Which of 13 sheets that contain germanium has a minimum direct gap of 1.87 eV, to within 0.09 eV? To answer this, the minimum direct gap is calculated for one candidate at a time, with r2SCAN+D3(BJ) in GPAW.

The following table shows the mean nearest-neighbour distance of the candidates, as found in earlier calculations.

<table>
<tr><th>candidate</th><th>form</th><th>mean nearest-neighbour distance (Å)</th></tr>
<tr><td>GeSnSe3S</td><td>single layer</td><td>2.54</td></tr>
<tr><td>GeSnSe2S2</td><td>2 layers</td><td>2.51</td></tr>
<tr><td>GeSeS</td><td>2 layers</td><td>2.46</td></tr>
<tr><td>Si3GeC2O4</td><td>single layer</td><td>1.72</td></tr>
<tr><td>Ge2CO2</td><td>3 layers</td><td>1.83</td></tr>
<tr><td>GeS2</td><td>single layer</td><td>2.24</td></tr>
<tr><td>GeAsSe</td><td>3 layers</td><td>2.39</td></tr>
<tr><td>GeSn3Se8</td><td>single layer</td><td>2.64</td></tr>
<tr><td>HgGeTe2</td><td>single layer</td><td>2.71</td></tr>
<tr><td>GeI2</td><td>single layer</td><td>3.01</td></tr>
<tr><td>GeAs</td><td>single layer</td><td>2.44</td></tr>
<tr><td>CdGeBr6</td><td>2 layers</td><td>2.53</td></tr>
<tr><td>GeSe2</td><td>single layer</td><td>2.55</td></tr>
</table>

Among sheets that contain germanium, a larger mean nearest-neighbour distance has mostly gone together with a smaller minimum direct gap in earlier results, and this is used to choose among the candidates. For the first candidate, GeS2, the minimum direct gap comes out at 2.09 eV. The result is above the target. We therefore move to a larger mean nearest-neighbour distance and take GeAsSe (2.39 Å), which gives 2.13 eV. The result for GeAsSe moved away from the target, against the rule of thumb, so mean nearest-neighbour distance is not all that counts. The search goes on. Since the value exceeds the target, the next candidate should have a larger mean nearest-neighbour distance. This is GeSnSe2S2, at 2.51 Å, which yields 0.60 eV. Assuming a straight line through the last two results gives an estimated mean nearest-neighbour distance of 2.41 Å. Of the candidates still open, GeAs, with 2.44 Å, is closest. It gives 1.91 eV. This is the crystal that was sought, so the search stops after four runs.